### Finding a crystal with a given shear modulus among crystals that contain bismuth

The task is to find, among 14 crystals that contain bismuth, a crystal whose shear modulus is 73.56 GPa. A deviation of 1.00 GPa is allowed. The calculations use MACE-MPA-0 in MACE, one crystal after another. Earlier calculations give the formation energy of each candidate. They are listed below.

```
candidate       structure  formation energy (eV/atom)
GaBiO3               C2/m                      −1.661
GeSnBi4Te8           C2/m                      −0.091
Al12BiSb4AsP6          Cm                      −0.329
AgPt2BiO4          I4/mmm                      −0.525
NaBi3          Cu3Au type                      −0.153
BiSbTe2S               Cm                      −0.234
ScInBi2O6              R3                      −2.030
BaNaTiBiO6          F-43m                      −2.184
Fe3Bi3S8             R-3m                      −0.222
CuGeBiSe              R3m                      −0.052
MgBi2O6           P-42_1m                      −1.337
Ga6BiSbAs4          P-4m2                      −0.232
Cu6BiSbTe8           Amm2                      −0.082
Ga3BiAsP             Imm2                      −0.211
```

Among crystals that contain bismuth, a higher formation energy mostly goes with a lower shear modulus. This is known from earlier results, and it guides our choice. Start with Ga6BiSbAs4. Its shear modulus is 24.61 GPa. Too low. We move to a lower formation energy and choose BaNaTiBiO6 (−2.184 eV/atom). This gives 74.21 GPa. This crystal is the one we were looking for.